Target: a maximum atomic spin moment of 0.45 μB, within 0.10 μB, among 14 films that contain ruthenium. Candidates are calculated one at a time with PBEsol in the unnamed plane-wave code.

The table below lists the density of states near the Fermi level of every candidate, taken from earlier calculations.

```
candidate          crystal structure                     film  DOS within 0.2 eV of the Fermi level (states/eV per atom)
Ni4Pt3Ru2(001)                     –  12 Å, Ru at the surface                                                      1.687
Fe3Co5Ni5Ru2(010)                  –   9 Å, Ru at the surface                                                      1.378
CoRu2Sn(110)                 Heusler                    6.5 Å                                                      1.654
Co6Ru(001)                      C2/m                   16.4 Å                                                      1.473
Th2Co3RuAs4(100)                   –   8 Å, Ru at the surface                                                      0.635
Co3IrRu2(10-10)                P-3m1                    9.1 Å                                                      1.291
FeCo2Ru(001)                       –   8 Å, Ru at the surface                                                      1.078
FeCoRu(010)                        –   8 Å, Ru at the surface                                                      1.309
Al6CoNiRu4(010)                 Cmmm                    6.2 Å                                                      0.754
CoRuSi2(001)                    P2_1                   13.7 Å                                                      0.519
CoRuSiGe(100)                   P2_1                   13.9 Å                                                      0.548
Al6Ni5Cu4Ru5(110)                  –  10 Å, Cu at the surface                                                      0.790
In7Tl2Ru3(100)                     –  10 Å, Tl at the surface                                                      0.740
FeRu2Pb(110)                 Heusler                    4.4 Å                                                      1.480
```

Guide for the choice: in earlier results on films that contain ruthenium, those with a higher density of states near the Fermi level mostly had a larger maximum atomic spin moment.

Starting with Ni4Pt3Ru2(001), the calculation gives 0.65 μB. A candidate with a lower density of states near the Fermi level should bring the value down. The next one is CoRu2Sn(110), whose density of states near the Fermi level is 1.654 states/eV per atom, and it gives 1.78 μB. Against the rule of thumb, CoRu2Sn(110) lies further from the target. So density of states near the Fermi level does not decide alone. The search goes on. A candidate with a lower density of states near the Fermi level should bring the value down. The next one is FeCo2Ru(001), whose density of states near the Fermi level is 1.078 states/eV per atom, and it gives 2.70 μB. The value for FeCo2Ru(001) departs from the target, against expectation from density of states near the Fermi level. Other factors matter. The search continues. A candidate with a lower density of states near the Fermi level should bring the value down. The next one is CoRuSi2(001), whose density of states near the Fermi level is 0.519 states/eV per atom, and it gives 0.53 μB. With a target of 0.45 μB, this crystal meets the criterion, and no further crystals are needed.